GaSb (zinc blende): mean nearest-neighbour distance as a function of share of Ga replaced by In

This entry seeks the share of Ga replaced by In at which GaSb (zinc blende) has a mean nearest-neighbour distance of 2.6758 Å. A deviation of 0.0090 Å is accepted. The runs use PBEsol in Quantum ESPRESSO 7.5. Only the settings 0, 25, 50, 75 and 100 % are available for runs.

At 50 % the result is 2.7031 Å.

The result is too high. A second point is needed to find the direction. At 25 % the value is 2.6747 Å. This value counts as a match for the target of 2.6758 Å. The search ends here.